Screening films that contain oxygen by ionisation energy

Which of 12 films that contain oxygen has an ionisation energy of 8.75 eV, within 0.10 eV? The ionisation energy is calculated with HSE06@PBE in GPAW for one candidate at a time. Before these calculations, the structures were relaxed with another method, PBEsol.

The band gap of each candidate is known from earlier calculations and is listed below.

```
candidate      crystal structure                     film  band gap (eV)
MgTa2O6(001)            P4_2/mnm                   13.8 Å           4.69
ZrHfO4(001)                 P2_1                   10.4 Å           4.48
GeSnO4(010)               P2_1/c                    7.4 Å           2.51
SiO2(001)               P4_32_12                    8.8 Å           5.54
LiGaO2(11-20)               R-3m                    4.4 Å           3.65
Mg5Zn2O7(001)               C2/m                   13.2 Å           3.70
NbAlO4(100)                 C2/m                   11.6 Å           5.40
GaPO4(100)                   I-4                    4.9 Å           4.88
ZnWO4(001)                  P2/c                    7.4 Å           3.89
MgZnO2(010)               Pmc2_1                   11.2 Å           3.50
Li8Ag2O5(111)                  –  13 Å, Ag at the surface           1.31
BaO(001)               rock salt                   14.0 Å           3.34
```

Among films that contain oxygen, a larger band gap has mostly gone with a higher ionisation energy in earlier results, and this guides the search.

The first candidate is Li8Ag2O5(111), and its ionisation energy comes out as 5.90 eV.

With the result below the target, MgZnO2(010) is chosen for its larger band gap of 3.50 eV. It gives 6.65 eV.

Since the result is too low, the next candidate has a larger band gap. This is GaPO4(100), at 4.88 eV, and it gives 9.57 eV.

By a linear estimate from the last two results, the target corresponds to a band gap of about 4.49 eV. The closest remaining candidate, ZrHfO4(001) at 4.48 eV, gives 5.77 eV.

Taking a straight line through the last two results, a band gap of about 4.79 eV should meet the target. This makes MgTa2O6(001), at 4.69 eV, the next choice, and it gives 8.75 eV.

Since this is within the tolerance of the target value, this crystal is the one that was looked for, found after five runs.